Which of the crystals of space group P4_2/mnm has the wanted volume per atom

The task is to find, among 10 crystals of space group P4_2/mnm, a crystal with a volume per atom of 11.774 Å³, give or take 0.090 Å³. We compute the candidates one by one with SevenNet-0 in SevenNet 0.13.0. For all candidates, the mean atomic mass is known in advance:

| candidate | mean atomic mass (u) |
|---|---|
| Li3AuO3 | 38.0 |
| TiO2 | 26.6 |
| Li2AgF6 | 26.2 |
| MgNb2O6 | 34.0 |
| SiO2 | 20.0 |
| CoF2 | 32.3 |
| Ta2CoO6 | 57.4 |
| MgNb2Se6 | 76.0 |
| Li3CuO3 | 18.9 |
| Li3AgO3 | 25.2 |

For crystals of space group P4_2/mnm, those with a higher mean atomic mass mostly have a larger volume per atom. We use this to choose the next candidate. We start with CoF2, which gives 12.134 Å³. Too high. Next is Li2AgF6, whose mean atomic mass is lower, at 26.2 u. The result is 11.831 Å³. That matches 11.774 Å³. The search ends after two runs.